Search among crystals of space group P-42m that contain nitrogen for a given lattice parameter c

This search goes through 8 crystals of space group P-42m that contain nitrogen, one at a time, until one shows a lattice parameter c of 4.47 Å within 0.02 Å. Method: SevenNet-l3i5+D3(BJ) in SevenNet 0.13.0. Candidates with their known mean atomic mass:

```
candidate  mean atomic mass (u)
GaInB2N4                     33
ScAlB2N4                     19
Y2ScAlN4                     38
ScAlGa2N4                    33
Sc2GaInN4                    41
Al2GaInN4                    37
ScAl2GaN4                    28
Y2GaInN4                     52
```

In crystals of space group P-42m that contain nitrogen, mean atomic mass is a useful guide, since earlier results mostly pair a higher mean atomic mass with a larger lattice parameter c.

ScAlB2N4 is calculated first and gives 4.28 Å. Since the value is too low, GaInB2N4 is tried next for its higher mean atomic mass of 33 u. It gives 4.48 Å. Found after two runs: this crystal is within the tolerance of the target value.